For Cr4Al3 (I4/mmm), I determine with MACE-MPA-0 calculations in MACE 0.3.16 the biaxial strain in the (001) plane at which the strain normal to the plane comes to 0.7 % within 0.2 %. Calculations were feasible at -1.6, -0.8, +0.8 and +1.6 % and at no other setting.

I start at +0.8 % and obtain -0.9 %.

At this point my result was too low. It is known that a crystal that is stretched in a plane usually gets thinner across it, so the next setting I chose was -0.8 %, and it yielded 0.8 %.

This is close enough to 0.7 % to meet the tolerance, and I stopped there.

By interpolation between the runs, a value of exactly 0.7 % corresponds to roughly -0.706 %.